# Longitudinal speed of sound among crystals of space group I-42d

The candidates are 11 crystals of space group I-42d. The goal is a longitudinal speed of sound of 5.2 km/s, within 0.1 km/s. We calculate the longitudinal speed of sound of one candidate after another, with PET-MAD-S 1.6 in UPET. Earlier calculations give the mean nearest-neighbour distance of each candidate. The table lists them.

```
candidate  mean nearest-neighbour distance (Å)
ScAgS2                                   2.477
GaAgTe2                                  2.683
AgPN2                                    1.834
GaCuTe2                                  2.592
TlAgS2                                   2.549
AgInTe2                                  2.802
ScInN2                                   2.124
CaLa2Se4                                 2.993
TlAgSe2                                  2.650
LiGaS2                                   2.321
Hf2GeN4                                  1.918
```

Earlier results for crystals of space group I-42d show that a larger mean nearest-neighbour distance mostly goes with a lower longitudinal speed of sound. We use this to choose.

First candidate: AgPN2. Result: 6.8 km/s. The value is too high. A larger mean nearest-neighbour distance should help, so we try LiGaS2 (2.321 Å). It gives 5.2 km/s. This is the crystal we were looking for.